Target: a mean nearest-neighbour distance of 2.3542 Å for Ni2Pd2Si3Ge (Pm), with a tolerance of 0.0008 Å. We vary the biaxial strain in the (001) plane and calculate each case with PBEsol in VASP 6.6.1. Only 0, +1, +2 and +3 % are possible settings for a run here.

The first calculation is at 0 %, and it gives 2.3489 Å. So far the result is too low. The physics helps here: stretching a crystal usually moves its atoms apart. Following that, we run +1 % and obtain 2.3522 Å. Drawing a line through the last two points puts the target near +1.6 %. We take +2 %, the closest option, and get 2.3561 Å. The target 2.3542 Å falls between the results for +1 % and +2 %, which sit next to each other in the list of settings. Both miss the tolerance. The best we can do is +2 %, with 2.3561 Å. Interpolating linearly, the target would be hit at about +1.5 %.